We're looking among 10 crystals of space group C2/m that contain molybdenum for one with a shear modulus of 88.1 GPa, to within 3.0 GPa. We work through them one by one, using PET-OMat-S in UPET.

Earlier calculations give us the formation energy for each candidate, listed here:

| candidate | formation energy (eV/atom) |
|---|---|
| Ni2Mo3 | 0.00 |
| TaW2Mo2 | −0.08 |
| ZrTi2MoC4 | −0.66 |
| CrMo3N2 | −0.27 |
| W2MoSi6 | −0.38 |
| W2MoSi4Ge2 | −0.23 |
| HfTiMo2Si4 | −0.36 |
| WMoSi4 | −0.41 |
| Hf2TiMoC4 | −0.73 |
| Nb2W3Mo2 | −0.05 |

So to pick the next candidate, we lean on what earlier results show for crystals of space group C2/m that contain molybdenum: those with a higher formation energy mostly have a lower shear modulus.

Starting with Nb2W3Mo2, the result is 95.0 GPa. Too high. Next is Ni2Mo3, whose formation energy is higher at 0.00 eV/atom, and it gives 88.4 GPa. That's within the tolerance of the target, so we have found our crystal.